Searching among crystals that contain magnesium for a chosen band gap

We go through 11 crystals that contain magnesium one at a time, computing the band gap with AM05 in Quantum ESPRESSO, until one lands within 0.1 eV of 0.6 eV. We take structures that were relaxed beforehand with r2SCAN, not with the method of these calculations. Each candidate comes with a known mean atomic mass, as follows:

```
candidate       structure  mean atomic mass (u)
MgTiSe3                Cm                    62
MgTi4InC2           P-6m2                    44
MgZnCd2O4            P3m1                    47
Mg3Ti2ZnSi2O12         P1                    24
Mg2ZrHfO6           Fm-3m                    41
MgCd2SnO4            P3m1                    54
MgZn3Cl8             Immm                    42
MgSc2Ga2           P4/mbm                    51
Mg2TaN3              C2/m                    45
LaMgScO4             I4mm                    39
MgZn4O5             I-4m2                    37
```

Earlier results for crystals that contain magnesium show that those with a higher mean atomic mass mostly have a smaller band gap. This guides the choice of candidates. MgTiSe3 goes first, with a band gap of 0.0 eV. Since the value is too low, we try MgCd2SnO4, which has a lower mean atomic mass (54 u). Result: 0.0 eV. The result lies below the target. Next is MgZnCd2O4, whose mean atomic mass is lower (47 u), and it yields 0.3 eV. That is too low, so we move to a crystal with a lower mean atomic mass: Mg2TaN3, at 45 u. It gives 1.1 eV. End of search: four runs give no match. Going by the rule and the results, the wanted crystal needs a mean atomic mass from 45 u to 47 u. The remaining candidates all lie outside that window, and MgZnCd2O4 comes closest with 0.3 eV.